At which pressure does the Young's modulus of OsO2 (rutile) come to 238.6 GPa, within 2.0 GPa? This question is answered here with PBEsol calculations in VASP. Only the settings 0, 2.5, 5 and 7.5 GPa were available for the runs.

Starting at 0 GPa, the calculation returns 258.3 GPa. Run one used an end setting and came out too high. That leaves settings on one side only. Next is 2.5 GPa, which gives 250.1 GPa. From a linear estimate based on the last two runs, the target should be reached at about 6.0 GPa. Running at the nearest available setting, 5 GPa, gives 239.0 GPa. That is within the tolerance, so this run concluded the search.